W2TeO9 (P4/mmm): biaxial strain in the (001) plane required for a target in-plane stress

For W2TeO9 (P4/mmm), the biaxial strain in the (001) plane giving an in-plane stress of 11.280 GPa within 1.000 GPa is sought by calculation (r2SCAN, VASP 6.6.1). The calculations can be done at -2, -1, +1 and +2 % and at no other settings.

First run at -1 %: -7.207 GPa. Value too low at this point. Because more stretching needs more tensile stress, the correction points toward +2 %. Run at +2 %: 11.942 GPa. The target was 11.280 GPa, and this result is within tolerance. Done. By interpolation between the runs, the exact value 11.280 GPa corresponds to about +1.90 %.